Search over thickness of a film with (10-10) faces for a chosen surface energy of TiMoN2 (P-3m1)

This search looks for the thickness of a film with (10-10) faces at which the surface energy of TiMoN2 (P-3m1) hits 1.105 J/m² to within 0.020 J/m², using MACE-MPA-0 as implemented in MACE. Runs are possible only at 4.9, 7.4, 9.8 and 12.3 Å.

The first run, at 4.9 Å, gives 1.539 J/m². The first run sat at one end of the available range and came out too high, so only settings on one side remain. The next run uses 7.4 Å and gives 1.507 J/m². Going further in the same direction, we run at 9.8 Å and obtain 1.446 J/m². We moved in the right direction, just not far enough. The next run is at 12.3 Å, further on, and gives 1.104 J/m². That meets the target of 1.105 J/m² within the tolerance, so no further runs are needed.